The study seeks the biaxial strain in its plane at which B2PN (single layer) has a maximum zone-centre phonon frequency without LO shift of 1073.8 cm⁻¹, within 10.0 cm⁻¹. We run GFN1-xTB in tblite 0.8.0 to find it. Runs are available at -3, -1.5, 0, +1.5 and +3 % and at no other setting.

The first run, at 0 %, gives 1176.6 cm⁻¹. Too high so far. Lacking a direction from a single run, we calculate at +1.5 % and obtain 1100.8 cm⁻¹. The step helps but not enough. A run further on, at +3 %, returns 1030.1 cm⁻¹. Settings +1.5 % and +3 % are neighbours, and their results enclose the target of 1073.8 cm⁻¹. Neither result lies within the tolerance, so the search stops without a match. The nearest result belongs to +1.5 % (1100.8 cm⁻¹), and a straight line between the two reaches 1073.8 cm⁻¹ at roughly +2.1 %.